The question is which share of Sn replaced by Ge brings the density of SiSn (zinc blende) to 4.53 g/cm³, within 0.03 g/cm³. Calculations with PET-OMAD-S in UPET answer it. Runs are possible only at 0, 25, 50, 75 and 100 %.

Starting at 50 % yields 4.29 g/cm³.

The result lies below the target. With one point, the trend is unknown. The next run, at 75 %, gives 4.13 g/cm³.

That step led away from the target. A run on the other side, at 25 %, gives 4.42 g/cm³.

The linear estimate from the last two runs is about 6 %. The closest setting on offer is 0 %. The result is 4.53 g/cm³.

The result lies within the tolerance. No further runs are needed.